**Finding a crystal with a given transverse speed of sound among crystals that contain platinum**

This search looks among 10 crystals that contain platinum for a transverse speed of sound of 1.8 km/s within 0.1 km/s. Candidates are taken one by one, and each is calculated with MACE-MPA-0 in MACE 0.3.16. The volume per atom of each candidate is known from earlier calculations and is listed in the table below.

```
candidate           volume per atom (Å³)
Cu5Pt (P-3m1)                      12.87
SrPtTeO6 (P312)                    14.83
InCuPt2 (P4/mmm)                   15.86
TaPt2Mo (Pmm2)                     15.80
InPt3 (Cu3Au type)                 16.68
Pt3RuSi3Ge (R3)                    14.38
Pt4Se3S5 (Cm)                      22.01
FePt2Mo (Pmmm)                     14.75
Fe5Co2NiPt2 (P2/m)                 12.68
Co4NiPt2 (C2/m)                    12.58
```

Earlier results for crystals that contain platinum show that those with a larger volume per atom mostly have a lower transverse speed of sound, and we use this to guide the choice.

We start with InCuPt2, which gives 2.0 km/s. This is too high, so we move to a crystal with a larger volume per atom: InPt3, with 16.68 Å³. It gives 1.8 km/s. This crystal meets the target within the tolerance, and no further candidates need to be checked.